Dependence of the density of MgCdCu4Si2Se8 (Pm) on biaxial strain in the (001) plane

We sought the biaxial strain in the (001) plane at which the density of MgCdCu4Si2Se8 (Pm) reaches 5.240 g/cm³ within 0.010 g/cm³, using PBEsol calculations in VASP. Calculations are available only at the following settings: -2, -1, 0, +1 and +2 %.

The search started at 0 % with a result of 5.132 g/cm³. Because stretching a crystal usually lowers its density, a value that is too low indicates on which side the target lies. The next run was therefore made at -1 % and yielded 5.183 g/cm³. A linear estimate from the last two results places the target near -2.1 %. At the closest available setting, -2 %, we obtain 5.234 g/cm³. The tolerance is thus satisfied, and the search terminates after three runs.

For reference, all calculations are collected below in the sequence in which they were carried out.

| strain (%) | density (g/cm³) |
|---|---|
| 0 | 5.132 |
| -1 | 5.183 |
| -2 | 5.234 |